Target lattice parameter a of CaLiAlAg (F-43m) and the corresponding pressure

We require the pressure that brings the lattice parameter a of CaLiAlAg (F-43m) to 6.4302 Å (tolerance 0.0200 Å). Runs were made with VASP at the PBEsol level. Only the settings 0, 2.5, 5, 7.5 and 10 GPa are available for calculation.

Starting at 0 GPa, the value obtained is 6.7570 Å. The result stands too high, and pressure usually shortens the lattice parameters. On that basis 5 GPa is chosen next and gives 6.5618 Å. A straight line through the last two runs suggests 8.4 GPa. The nearest setting that can be used is 7.5 GPa, giving 6.4867 Å. Drawing a straight line through the two most recent results puts the target near 9.4 GPa. At 10 GPa, the closest available setting, the result is 6.4210 Å. The value falls within tolerance, which concludes the search after four runs.